## Selection of a crystal with a prescribed mean nearest-neighbour distance from crystals that contain indium

Calculations with PBE+D3(BJ) in GPAW 26.7.0 are used to find, among 10 crystals that contain indium, one whose mean nearest-neighbour distance equals 1.9392 Å within 0.0200 Å. One candidate is calculated at a time.

The mean atomic mass of each candidate is already known and is listed below.

| candidate | structure | mean atomic mass (u) |
|---|---|---|
| GaIn2Sb3 | P3m1 | 110.77 |
| GaInSb2Te2Se4 | Cm | 99.91 |
| In2O3 | P-3m1 | 55.53 |
| GaInTeSe | P3m1 | 97.78 |
| InCuO2 | R-3m | 52.59 |
| In2Sb2Te3Se3 | Cm | 109.29 |
| GaInSe2 | Pm | 85.62 |
| InAs | zinc blende | 94.87 |
| Ga5InTe6 | Cm | 102.42 |
| GaIn3As3P | Pmm2 | 83.74 |

The choice of candidate is guided by earlier results for crystals that contain indium: where the mean atomic mass is higher, the mean nearest-neighbour distance is mostly larger as well.

1. GaIn3As3P is taken first. Its mean nearest-neighbour distance comes out as 2.5140 Å.
2. The value is above the target. Next comes a crystal with a lower mean atomic mass: InCuO2, at 52.59 u. Its result is 1.9383 Å.

With this result the target of 1.9392 Å is met within the tolerance, and this crystal is therefore the answer.